# Dependence of the minimum direct gap of Se (P3_221) on biaxial strain in the (11-20) plane

The question addressed here is at which biaxial strain in the (11-20) plane the minimum direct gap of Se (P3_221) reaches 0.609 eV, within 0.010 eV. It is answered by PBE calculations in GPAW. Prior to these calculations, all structures were relaxed with PBE+D3(BJ). Calculations can be carried out only at -2, -1, 0, +1 and +2 %.

Starting at 0 %, the calculation returns 0.503 eV. This is below the target. To establish which way the value changes, a second run is made at −2 %, with the result 0.608 eV. The result is within the tolerance, so the search is complete after two runs.